We seek the pressure at which AlGaIn2O6 (R3) has a lattice parameter a of 5.151 Å, within 0.003 Å. The calculations use SevenNet-0+D3(BJ) in SevenNet. The search is limited to the settings 0, 2, 4, 6 and 8 GPa.

We start at 0 GPa. The result is 5.201 Å. The value so far is too high. We know that pressure usually shortens the lattice parameters. The next setting is therefore 4 GPa. It gives 5.170 Å.

From the last two runs, a straight line gives about 6.5 GPa. We take 6 GPa, the nearest setting. It returns 5.156 Å. The last step went the right way but not far enough. So the next run is at 8 GPa, further on. It gives 5.142 Å. No available setting meets the target of 5.151 Å. It falls between the results for 6 GPa and 8 GPa. These two settings are neighbours. Neither is close enough. The nearer one is 6 GPa at 5.156 Å. Linear interpolation puts the target near 6.7 GPa.